Tuning the lattice parameter c of HfWN2 (P-6m2) by share of N replaced by C

Calculations with r2SCAN in the unnamed code were used to determine the share of N replaced by C for which HfWN2 (P-6m2) reaches a lattice parameter c of 5.745 Å, within 0.003 Å. The available runs are restricted to 0, 33.3, 50, 83.3 and 100 %, and intermediate settings were not computed.

At 83.3 %, the starting point, the result is 5.751 Å. Since the value is too high and one run cannot tell which way to go, we checked 33.3 % as well and found 5.818 Å. The value moved away from the target, and the next run was therefore at 100 %, on the opposite side. It gives 5.743 Å. The target is reached at 100 %, with a value of 5.743 Å, after three runs. Between the runs, an interpolation places the exact value of 5.745 Å at roughly 95.8 %.